We look for the biaxial strain in the (0001) plane that brings the band gap of Si4Ge (R-3m) to 0.427 eV, to within 0.007 eV, with PBE calculations run in VASP. The available settings are -1.5, -1, -0.5 and 0 %, and no others.

Starting point: -0.5 %, giving 0.520 eV. Too high. With a single point the direction is unknown, so we try -1 %, which gives 0.478 eV. The linear estimate from the last two runs is about -1.61 %, so the next run is at -1.5 %, the closest available setting: 0.429 eV. The result is close enough to 0.427 eV, and the search ends here.

Table of the runs described above, in the order made:

| strain (%) | band gap (eV) |
|---|---|
| -0.5 | 0.520 |
| -1 | 0.478 |
| -1.5 | 0.429 |